Finding the biaxial strain in the (111) plane at which OsSi (P2_13) has the wanted volume per atom

The question for OsSi (P2_13) is at which biaxial strain in the (111) plane its volume per atom reaches 12.96 Å³, within 0.04 Å³. We answer it with PBEsol calculations in GPAW 26.7.0. The setup allows runs at -2, -1, 0, +1 and +2 % only, and nothing in between.

Our first calculation was done at 0 %. It gives 13.33 Å³.

Our current value was too high. Physics helps here: stretching a crystal usually gives it more volume. That fixes the side of the next setting, -2 %, and the run there gave 12.97 Å³. This lies close enough to the target value of 12.96 Å³, so no further runs are needed.